For Ta3Nb2VN6 (P3), we look for the biaxial strain in the (0001) plane that brings the density to 10.59 g/cm³, allowing a tolerance of 0.03 g/cm³. Each run is a calculation with r2SCAN in the unnamed plane-wave code. It is worth stating the constraint explicitly: the only settings available for runs are -1.2, 0, +1.2 and +2.4 %.

The first run, at 0 %, gives 10.81 g/cm³.

The value so far is too high. Since stretching a crystal usually lowers its density, the next setting should lie on the side this indicates, and so we take +1.2 %, which gives 10.60 g/cm³. With this the target of 10.59 g/cm³ is reached within the tolerance, and the search ends after two runs.